Finding a crystal with a chosen ionisation energy among films that contain caesium

We search 12 films that contain caesium for an ionisation energy of 5.56 eV, within 0.10 eV, calculating one candidate at a time with PBEsol in the unnamed plane-wave code. We know the band gap of every candidate from earlier calculations. The table shows them.

| candidate | crystal structure | film | band gap (eV) |
|---|---|---|---|
| Cs2NF(100) | Imm2 | 7.4 Å | 0.665 |
| CsCd4As3(11-20) | R-3m | 9.0 Å | 0.201 |
| CsRbO2(100) | Imm2 | 4.2 Å | 1.071 |
| CsNiCl3(11-20) | P6_3/mmc | 10.6 Å | 0.371 |
| Cs5RbCl6(10-10) | P-3m1 | 8.4 Å | 3.513 |
| Cs2SiF6(110) | Fm-3m | 9.4 Å | 6.507 |
| CsErSe4(100) | P4/nbm | 6.1 Å | 0.155 |
| Cs2TeCl6(111) | Fm-3m | 12.1 Å | 2.655 |
| Cs2Pt3Se2S2(110) | Fmm2 | 5.6 Å | 0.301 |
| CsCrCl3(010) | C2/m | 7.1 Å | 0.280 |
| Cs3RbI2Br2(10-10) | R-3m | 6.0 Å | 3.108 |
| Cs2PtH2Br4(110) | – | 8 Å, H at the surface | 2.573 |

For films that contain caesium, earlier results tell us something useful: when the band gap is larger, the ionisation energy is mostly higher too. So we let the band gap steer the search. We start with Cs2TeCl6(111), and its ionisation energy comes out at 6.07 eV. The result is above the target, so we go for a smaller band gap. With Cs2PtH2Br4(110), at 2.573 eV, we get 5.55 eV. The calculation for Cs2PtH2Br4(110) gives 5.55 eV, and that meets the target.